Calculations with PBEsol in VASP 6.6.1 seek the pressure at which the electronic permittivity of Cs2AgBiBr6 (Fm-3m) equals 5.925, within 0.030. Runs can be made at 0, 1.5, 3 and 4.5 GPa only.

The first run is made at 0 GPa. The result is 5.475. A result that is too low at an extreme setting leaves settings on one side only. The search therefore continued with 3 GPa. This run gave 5.944. The value is within the tolerance of the target, so the search stopped. Interpolating between the runs, exactly 5.925 corresponds to about 2.88 GPa.